For BaSrTi2O6 (I4mm), the biaxial strain in the (001) plane is varied until the strain normal to the plane reaches 1.838 % within 0.400 %, with each run calculated by PBE in SIESTA 5.4.2. The choice is limited to -2.4, -1.2, +1.2 and +2.4 %, because runs were possible only at these settings.

We start at +1.2 %, which gives -1.363 %. Up to this point the value was too low. It is known that a crystal that is stretched in a plane usually gets thinner across it, so the search moved to -1.2 % and obtained 2.074 %. This meets the target within the tolerance, which ended the search.